Question: at which biaxial strain in the (0001) plane does the volume per atom of Al2Ga3SbAs4 (R3m) reach 24.46 Å³, within 0.04 Å³? Calculations with GFN1-xTB in tblite answer it. The only available settings are 0, +0.8, +1.6 and +2.4 %.

The first run, at 0 %, gives 23.95 Å³. Because stretching a crystal usually gives it more volume, a value that is too low points to +0.8 % as the next setting. It gives 24.21 Å³. Drawing a straight line through the last two results puts the target near +1.57 %. The closest available setting is +1.6 %, which gives 24.47 Å³. This is within tolerance of the target, so the search ends.